The task: find the strain along [001] under uniaxial stress at which RbOs2O6 (Fd-3m) has a volume per atom of 14.406 Å³, to within 0.020 Å³. Each run is a PBEsol calculation in VASP 6.6.1. Keep in mind that runs can be done at -3, -1.5, 0, +1.5 and +3 % and nowhere in between.

We start at 0 % and get 14.508 Å³.

So far the result is too high. We know that stretching a crystal usually gives it more volume, so we move to -1.5 % and get 14.418 Å³.

That is close enough to the target of 14.406 Å³, and we are done after two runs.